At which pressure does the mean nearest-neighbour distance of ZrHf (Cmmm) come to 3.0259 Å, within 0.0030 Å? Calculations with PET-OMAD-S, run in UPET 0.3.1, are used to answer this. Calculations are possible at 0, 1.5, 3 and 4.5 GPa and at no other setting.

The search begins at 0 GPa, which gives 3.0601 Å.

The value so far is too high. Since pressure usually brings the atoms closer together, 1.5 GPa was run next. It gave 3.0421 Å.

A straight line through the last two runs reaches the target at about 2.9 GPa. The nearest available setting, 3 GPa, gives 3.0253 Å.

With this, the target of 3.0259 Å is matched within the tolerance. The search ends here.